**Target volume per atom of GaInCu2O4 (P-3m1): determination of the strain along [0001] under uniaxial stress**

Calculations with PBEsol in VASP 6.6.1 determine the strain along [0001] under uniaxial stress at which the volume per atom of GaInCu2O4 (P-3m1) comes to 12.262 Å³, within 0.005 Å³. Calculations are available only at -2, -1, 0, +1 and +2 %.

At +2 %, the first result is 12.357 Å³.

Because stretching a crystal usually gives it more volume, a value that is too high calls for a move to 0 %. That setting gives 12.301 Å³.

The last two runs, joined by a straight line, reach the target at about -1.4 %. The run at -1 %, the nearest setting, yields 12.280 Å³.

By a straight line through the last two results, the target lies at about -1.9 %. Run at the nearest setting, -2 %: 12.263 Å³.

The result is within the tolerance, so the search stops here, after four runs.